The question here is at which biaxial strain in the (11-20) plane the strain normal to the plane of Hf3TaNb2C6 (P-3m1) reaches 1.355 %, within 0.100 %. We answer it with PBE calculations in GPAW 26.7.0. For this question the available settings are -2.4, -1.2, +1.2 and +2.4 %. Intermediate values cannot be run.

We start at −1.2 % and obtain 0.642 %.

The result so far is too low, and a crystal that is stretched in a plane usually gets thinner across it. On that basis the search continues with −2.4 %, which returns 1.338 %. Since this is within the tolerance, we stop here.